The goal is a volume per atom of 9.138 Å³ for MoB2 (R-3m), within 0.010 Å³. We vary the biaxial strain in the (0001) plane and calculate each setting with PBEsol in the unnamed plane-wave code. We pick the answer from 0, +0.5, +1 and +1.5 %, because those are the only settings we can run.

At 0 %, the first calculation yields 9.006 Å³. The current value is too low. Physics tells us that stretching a crystal usually gives it more volume. On that basis we pick +0.5 % next and get 9.074 Å³. The linear estimate from the last two runs points to about +0.97 %, so we run the nearest setting, +1 %, and get 9.142 Å³. The result falls within the tolerance, and we stop after three runs.